### Candidates with a given density from crystals of space group Pmm2 that contain silver

The target is a density of 8.8 g/cm³, with a tolerance of 0.1 g/cm³, among 8 crystals of space group Pmm2 that contain silver. Each candidate is calculated in turn with optB88-vdW in SIESTA. Known values of mean atomic mass for all candidates are listed here.

```
candidate    mean atomic mass (u)
ZnAg2Au                     119.5
In2Cu3Ag3                    93.0
CoAg2Au                     117.9
Ag2AuRu                     128.4
In2Cu2Ag3Au                 109.7
In2Ag3Au3                   143.0
Ag2AuIr                     151.2
In2CuAg3Au2                 126.3
```

Among crystals of space group Pmm2 that contain silver, a higher mean atomic mass has mostly gone with a higher density in earlier results, and the search uses this as a guide.

A first calculation for CoAg2Au yields a density of 12.1 g/cm³. Too high. The search turns to In2Cu3Ag3, whose mean atomic mass of 93.0 u is lower, and finds 8.8 g/cm³. Here the search is complete. This is the crystal that matches 8.8 g/cm³.